Calculations with HSE06@PBE in GPAW, one candidate at a time, look for a minimum direct gap of 2.49 eV within 0.20 eV among 14 crystals that contain aluminium. Crystal structures relaxed with r2SCAN before these calculations.

Mean atomic mass, already known, for each candidate:

| candidate | mean atomic mass (u) |
|---|---|
| KAlSiO4 (P6_3) | 22.6 |
| LuYAl2O6 (R32) | 41.4 |
| Al6Sb5As (Cm) | 70.5 |
| Al2AsP (R3m) | 40.0 |
| AlGaAg2Te4 (I-4) | 102.9 |
| AlGaCdTe2S2 (C2) | 75.5 |
| Al5GaAs5P (Cm) | 50.9 |
| Al2GaInN4 (P-6m2) | 36.8 |
| AlIn3As4 (Pm) | 83.9 |
| AlPO4 (P6_422) | 20.3 |
| Al2GaAs3 (Imm2) | 58.1 |
| Al5SbAs5P (Cm) | 55.2 |
| Al4GeO8 (C2/m) | 23.7 |
| Al4GaInAs6 (C222) | 61.8 |

The search is guided by earlier results for crystals that contain aluminium: where the mean atomic mass is higher, the minimum direct gap is mostly smaller. Candidate 1 is Al6Sb5As, with a minimum direct gap of 1.67 eV. Since the result falls short, the next pick has a lower mean atomic mass: Al4GaInAs6 at 61.8 u, yielding 1.93 eV. A straight line through the last two results puts the target at a mean atomic mass of about 43.1 u. Nearest among those left is LuYAl2O6 (41.4 u), giving 7.23 eV. Linear estimate: mean atomic mass of about 59.6 u. Closest remaining candidate Al2GaAs3 (58.1 u) gives 2.20 eV. A straight line through the last two results gives a mean atomic mass of about 57.1 u. The nearest candidate left, Al5SbAs5P with 55.2 u, gives 1.22 eV. Against the rule of thumb, the result for Al5SbAs5P moved away from the target. Mean atomic mass alone does not decide it. Search continues. Since the result falls short, the next pick has a lower mean atomic mass: Al5GaAs5P at 50.9 u, yielding 2.38 eV. This crystal is the one looked for, and the search ends here.